At what volume per atom does the pressure of GaP (zinc blende) reach 1.0 GPa, within 0.3 GPa? We answer this with calculations using HF in VASP. Only the following settings are available for runs: 19.836, 20.244, 20.645 and 21.05 Å³.

A first calculation at 19.836 Å³ yields 7.6 GPa. At this stage the value is too high. Physics helps with the next step: a smaller volume means a higher pressure. We therefore choose 20.645 Å³, which gives 3.0 GPa. From a straight line through the last two points we estimate 21.00 Å³. The closest setting available is 21.05 Å³, giving 1.0 GPa. We have reached the target of 1.0 GPa within the tolerance, which ends the search.